**Finding the pressure that gives Au (fcc) a chosen Fermi velocity**

This page records a search for the pressure at which the Fermi velocity of Au (fcc) comes to 13.71 ×10⁵ m/s, with a tolerance of 0.02 ×10⁵ m/s. All runs use PBEsol in Quantum ESPRESSO. Any answer must be taken from the settings that can actually be run, which are 0, 4, 8, 12 and 16 GPa.

Starting at 0 GPa, the result is 13.34 ×10⁵ m/s. With the first run at the end of the available range and its result too low, the search can only move one way. Next is 8 GPa, which gives 13.53 ×10⁵ m/s. A straight line through the last two runs reaches the target at about 15.6 GPa. The nearest available setting is 16 GPa, which gives 13.70 ×10⁵ m/s. That meets the target: at 16 GPa, the value is 13.70 ×10⁵ m/s, close enough to 13.71 ×10⁵ m/s, after three runs in all.